The aim here is to find, among 9 crystals of space group P4/nmm, one with a band gap of 7.5 eV to within 0.2 eV. Each candidate is calculated in turn using G0W0@PBE in ABINIT. All calculations start from structures that had already been relaxed with PBE+D3(BJ). We already know the mean atomic mass of each candidate, collected in the table below.

```
candidate  mean atomic mass (u)
SrHCl                     41.36
BiIO                     117.29
CaHBr                     40.33
AgI                      117.39
NaHO                      13.33
SrHBr                     56.18
SrHI                      71.84
LaIO                      93.94
LiHO                       7.98
```

Earlier work on crystals of space group P4/nmm suggests a helpful rule for them: where the mean atomic mass is higher, the band gap is mostly smaller. This guides the choice.

We begin with NaHO, whose band gap comes out as 6.3 eV.

The value falls short, so we move to LiHO, with a lower mean atomic mass of 7.98 u, and obtain 7.5 eV.

So this crystal is the one sought, found in two runs.